Finding the strain along [100] under uniaxial stress that gives Cd3TeSe2 (Cmc2_1) a chosen band gap

In this part I wanted to find out at which strain along [100] under uniaxial stress the band gap of Cd3TeSe2 (Cmc2_1) reaches 0.44 eV, within 0.01 eV. To answer this I ran calculations with PBEsol in the unnamed plane-wave code. Only -3.6, -2.4, -1.2 and 0 % could be used as settings in my runs.

I started at 0 % and got 0.57 eV. The starting setting was already at the limit of the range, and the value was too high, so only one direction was left to search. The run with -2.4 % gave 0.50 eV. A straight line through the last two runs reaches the target at about -4.5 %. The nearest setting I could use was -3.6 %, and it gave 0.44 eV. Since this lies within the tolerance, I took it as the final result and stopped.